I ask at which pressure the lattice parameter a of Pd2Pt2Si3Ge (Pm) reaches 5.551 Å, within 0.010 Å, and answer this with r2SCAN calculations in VASP. Calculations were feasible at 0, 5, 10, 15 and 20 GPa and at no other setting.

My first run, at 0 GPa, gives 5.633 Å. At this point my result was too high. It is known that pressure usually shortens the lattice parameters, so the next setting I chose was 10 GPa, and it yielded 5.529 Å.

The target lies between the results at 0 GPa and 10 GPa, so I run at 5 GPa next. This gives 5.577 Å. I end this search without a suitable setting. The target of 5.551 Å falls between the results of the neighbouring settings 5 GPa and 10 GPa, and both lie outside the tolerance. The better of them is 10 GPa, giving 5.529 Å. A straight-line estimate between them puts the target near 7.7 GPa.